Search among crystals that contain oxygen for a target density

This section searches 10 crystals that contain oxygen for a density of 5.1 g/cm³, within 0.1 g/cm³. Calculations are done individually with MACE 0.3.16, using MACE-MPA-0+D3(BJ).

Candidates and their known mean atomic masses:

\begin{tabular}{lr}
\hline
candidate & mean atomic mass (u) \\
\hline
InAgO2 (R-3m) & 64 \\
NaPO3 (R-3c) & 20 \\
In2Ge2O7 (C2/m) & 44 \\
HfPbO3 (Cmcm) & 87 \\
Y4Cu4SeS3O4 (I4mm) & 53 \\
Ba3ZrTi2O9 (Cmmm) & 50 \\
ScGaO3 (R32) & 33 \\
ZrSiO4 (P4/nbm) & 31 \\
Ba2Zr3HfSn2O12 (Cm) & 58 \\
NbBiO4 (Pnna) & 61 \\
\hline
\end{tabular}

Among crystals that contain oxygen, a higher mean atomic mass has mostly been found together with a higher density in earlier results. This trend is used to select candidates.

Y4Cu4SeS3O4 is calculated first and gives 5.8 g/cm³.

The result exceeds the target. The next candidate has a lower mean atomic mass: Ba3ZrTi2O9 (50 u), which gives 6.0 g/cm³.

For Ba3ZrTi2O9, the value shifted in the wrong direction. The mean atomic mass therefore does not determine the result alone, and further candidates are needed. Since the value is above the target, ScGaO3 is chosen next for its lower mean atomic mass of 33 u. It yields 5.0 g/cm³.

This crystal is the one sought, and the search ends.